This search asks which of 9 crystals with the wurtzite structure reaches a minimum direct gap of 2.40 eV, with a tolerance of 0.10 eV. The calculations use PW91 in GPAW and treat the candidates one by one. For these calculations we started from crystal structures that had been relaxed with PBE. To guide the search, we use the mean atomic mass, which is already known for every candidate and is listed in the following table.

<table>
<tr><th>candidate</th><th>mean atomic mass (u)</th></tr>
<tr><td>CdTe</td><td>120.00</td></tr>
<tr><td>GaN</td><td>41.87</td></tr>
<tr><td>MgTe</td><td>75.95</td></tr>
<tr><td>BN</td><td>12.41</td></tr>
<tr><td>AlP</td><td>28.98</td></tr>
<tr><td>AlSb</td><td>74.37</td></tr>
<tr><td>AlN</td><td>20.49</td></tr>
<tr><td>ZnTe</td><td>96.49</td></tr>
<tr><td>AlAs</td><td>50.95</td></tr>
</table>

Earlier work on crystals with the wurtzite structure shows a trend that helps here, since a higher mean atomic mass tends to come with a smaller minimum direct gap. Following this trend, we can pick the next candidate more sensibly.

Our first choice is AlAs. Its minimum direct gap turns out to be 1.70 eV. This is too low, so we next try a crystal with a lower mean atomic mass: GaN, whose mean atomic mass is 41.87 u. It gives 1.80 eV. The result is too low. Following our rule, we turn to AlP, which has a lower mean atomic mass of 28.98 u, and obtain 2.39 eV. So this is the crystal we were looking for, with a result close enough to 2.40 eV. The search took three runs.